Candidates among crystals of three elements for a set volume per atom

The target is a volume per atom of 30.9 Å³ with a tolerance of 0.9 Å³, among 12 crystals of three elements. Calculations use r2SCAN+rVV10 in VASP, one candidate at a time. The table lists the known mean atomic mass of every candidate.

```
candidate         structure  mean atomic mass (u)
BaZrO3     cubic perovskite                 55.31
ZnCd2Te3               Cmmm                112.17
GaPdH5               P4/mmm                 25.88
KScS2                P4/mmm                 37.04
Mg3PbO4                  Pm                 43.01
CaSiH6                 Amm2                  9.28
HgGeCl4                 I-4                 69.17
Ta2PtN4              P4/mmm                 87.57
NaScTe2              P4/mmm                 80.79
NaNbI6                  R-3                109.66
CaSiH6                 R-3m                  9.28
BePbBr6                 R-3                 86.95
```

Among crystals of three elements, a higher mean atomic mass has mostly gone with a larger volume per atom in earlier results, and the search uses this.

The first calculation, for Ta2PtN4, gives a volume per atom of 10.9 Å³. This is too low, so the next candidate has a higher mean atomic mass: ZnCd2Te3, at 112.17 u. It gives 31.3 Å³. This crystal is the match, and the search concludes.